**Target volume per atom of MnFeCoNi (P4mm): determination of the share of Fe replaced by Cu**

The share of Fe replaced by Cu is sought at which MnFeCoNi (P4mm) has a volume per atom of 11.440 Å³ within 0.020 Å³. Each run is a PBE calculation in VASP 6.6.1. The accessible settings are limited to 0, 25, 50, 75 and 100 %.

The first run, at 0 %, gives 11.876 Å³. Since the first run, at an extreme setting, came out too high, only the settings on one side remain. Setting 50 % follows and gives 11.694 Å³.

The change went the right way but not far enough. At 75 %, further on, the result is 11.569 Å³. The last step fell short in the right direction, so 100 %, further on, comes next: 11.429 Å³. This meets the target within the tolerance, and no further runs are needed.